The aim of this search is to identify, among 11 crystals of space group R-3m that contain sulfur, one whose Debye temperature equals 345.3 K to within 8.0 K. Each candidate was calculated individually with the unnamed code at the PBEsol level. For reference, the values of mean nearest-neighbour distance obtained in earlier calculations are summarised below for all candidates.

```
candidate   mean nearest-neighbour distance (Å)
Sn2TeS3                                    2.64
Ge8Te4SeS3                                 2.78
Sc2Ni3S2                                   2.30
Sn8Te4SeS3                                 2.96
NaCrS2                                     2.51
SnPb6S7                                    2.93
Mg8TeSe4S3                                 2.68
Mg8Te3Se4S                                 2.77
Ge2SeS                                     2.72
Ti2Ni3S2                                   2.29
GeSnS2                                     2.74
```

Among crystals of space group R-3m that contain sulfur, a larger mean nearest-neighbour distance has in earlier results mostly gone with a lower Debye temperature. The selection of candidates was guided accordingly. The first candidate is Mg8TeSe4S3, for which the Debye temperature comes out at 416.2 K. This is too high, so a crystal with a larger mean nearest-neighbour distance was chosen next: SnPb6S7, with a mean nearest-neighbour distance of 2.93 Å. It gives 238.3 K. From the last two results, a linear estimate gives a mean nearest-neighbour distance of approximately 2.78 Å. Among the candidates not yet calculated, Ge8Te4SeS3 (2.78 Å) is nearest, and its value is 322.9 K. The last two results, connected by a straight line, point to a mean nearest-neighbour distance of around 2.74 Å. Of those remaining, GeSnS2 lies nearest at 2.74 Å and yields 342.5 K. Its value matches the target of 345.3 K within the tolerance, so this is the crystal being looked for.